What we set out to find was the strain along [010] under uniaxial stress that brought the mean nearest-neighbour distance of CuAg5Sn2 (Pmm2) to 2.8550 Å within 0.0010 Å, using PET-OMAD-S calculations in UPET 0.3.1. Only the settings -1, -0.5, 0, +0.5 and +1 % are admissible for the calculations.

The first run, at 0 %, gave 2.8602 Å.

Since stretching a crystal usually moves its atoms apart, and our value was too high, we went to -1 % next. It came out at 2.8468 Å.

From the last two runs, a linear estimate gave about -0.39 %. We could not run exactly there, so we took -0.5 % and got 2.8550 Å.

That landed within the tolerance, which ended the search.